Calculations with mBEEF in VASP were used to establish the biaxial strain in the (001) plane at which PtRu2W (Amm2) attained a volume per atom of 14.049 Å³, with a tolerance of 0.030 Å³. The grid of settings comprised -3, -2, -1 and 0 % only.

A first calculation was made at -1 % and gave 13.995 Å³.

Because stretching a crystal usually gives it more volume, and the result up to that point was too low, 0 % was chosen next. It gave 14.146 Å³.

Between -1 % and 0 %, two adjacent settings, the results enclosed the target of 14.049 Å³, but neither came within the tolerance. The closer of the two was -1 %, which gave 13.995 Å³. By linear interpolation, the target would be reached at about -0.6 %.